A target electron affinity among single layers

Which of 10 single layers has an electron affinity of 4.8 eV, within 0.1 eV? We calculate the electron affinity with HSE06 in VASP, one candidate after another. We use crystal structures that were relaxed beforehand with PBE. The table below collects the band gap of every candidate from earlier calculations.

```
candidate    band gap (eV)
CaO                    3.6
PI3                    2.7
WSe2                   2.0
MnBi2Te2Se2            1.4
CuTe2Cl                1.8
PtSnTe4                0.4
HfBrN                  3.2
Hf4TeSe4S3             0.7
BiSbBr6                3.3
Si2GeP3                2.5
```

Among single layers, a larger band gap mostly goes with a smaller electron affinity, according to earlier results. The search uses this to pick the next candidate.

The search starts at CuTe2Cl, whose electron affinity is 4.2 eV. The value falls short of the target, so we move to MnBi2Te2Se2, whose band gap of 1.4 eV is smaller. It gives 4.4 eV. The last two results, joined by a straight line, point to a band gap of about 0.6 eV. Among the candidates left, Hf4TeSe4S3 with 0.7 eV is nearest, and its result is 4.8 eV. This crystal is the one the search looks for, so it ends here.